Finding the biaxial strain in the (010) plane that gives NiPtSiGe (P4mm) the density we want

The question was at which biaxial strain in the (010) plane the density of NiPtSiGe (P4mm) reaches 10.23 g/cm³, within 0.01 g/cm³. I answered it with PBE calculations in VASP. Keep in mind that the calculations can only be done at 0, +1.5, +3 and +4.5 %.

The first run, at 0 %, gave 10.37 g/cm³. With the current value too high, and given that stretching a crystal usually lowers its density, the sensible next step was +1.5 %. It produced 10.30 g/cm³. Drawing a straight line through the last two results puts the target near +3.0 %, so I went to the closest setting, +3 %, and got 10.24 g/cm³. This lands close enough to the target of 10.23 g/cm³, and the search ended after three runs.